Finding the strain along [100] under uniaxial stress that gives Ta2NbSbO10 (Pm) the wanted minimum direct gap

Here we search for the strain along [100] under uniaxial stress that gives Ta2NbSbO10 (Pm) a minimum direct gap of 1.99 eV, within 0.02 eV. Each run is a calculation with PBE in Quantum ESPRESSO. Only the settings -1, 0, +1 and +2 % can be used for the runs, so we have to pick from this list.

We start at 0 % and get 1.84 eV. We are below the target, and one run is not enough to know the direction. So the next run is at +1 %, and it gives 1.70 eV. If we draw a straight line through the last two results, it hits the target at about −1.1 %. We run the nearest available setting, −1 %, and get 1.98 eV. Good, that lies within the tolerance of the target value. The search ends here.

For an overview, the following table collects all the runs in the order they were carried out.

| strain (%) | minimum direct gap (eV) |
|---|---|
| 0 | 1.84 |
| 1 | 1.70 |
| −1 | 1.98 |